Computational screening of crystals that contain gallium by formation energy

Among 11 crystals that contain gallium, we search for one with a formation energy of -0.37 eV/atom within 0.03 eV/atom. Candidates are computed one by one using PBEsol in Quantum ESPRESSO 7.5.

Each candidate's mean atomic mass, available beforehand, is tabulated below.

| candidate | mean atomic mass (u) |
|---|---|
| AlGa5As4P2 (P1) | 61.4 |
| Al2GaSb2As (I-4m2) | 73.7 |
| Ga3AsP2 (Cmc2_1) | 57.7 |
| BaSrGa10 (P6/mmm) | 76.8 |
| Sc2GaBN4 (P3m1) | 28.3 |
| Ga5InN6 (Cm) | 45.6 |
| Ga3In2Sb5 (R3m) | 104.8 |
| Rb4AlGa3O8 (P-4m2) | 44.1 |
| GaBAsN (Pmn2_1) | 42.4 |
| Al2GaIn2N5 (Imm2) | 42.3 |
| Ga2HgTe4 (I-4) | 121.5 |

Among crystals that contain gallium, a higher mean atomic mass has mostly gone with a higher formation energy in earlier results. The choice of candidates follows this trend.

The first candidate, Ga3In2Sb5, gives a formation energy of -0.09 eV/atom.

Next is BaSrGa10, whose mean atomic mass of 76.8 u is lower. Its result is -0.27 eV/atom.

From a straight line through the two latest points, the target lies near a mean atomic mass of 61.2 u. We calculate AlGa5As4P2, at 61.4 u, and obtain -0.36 eV/atom.

This identifies the crystal sought, which concludes the search.